So for BaZrO3 (cubic perovskite), we're looking for the strain along [001] under uniaxial stress where the band gap comes out at 3.118 eV, within 0.005 eV. The runs are PBE, done in GPAW. The choices are 0, +0.75, +1.5 and +2.25 %. Those are the only settings we can run.

At 0 %, the result is 3.150 eV. That's our starting point.
Too high at the extreme setting. So we can drop that end and look only the other way. +0.75 % is next. The result is 3.118 eV.
This one is within the tolerance. So we are finished. It took two runs.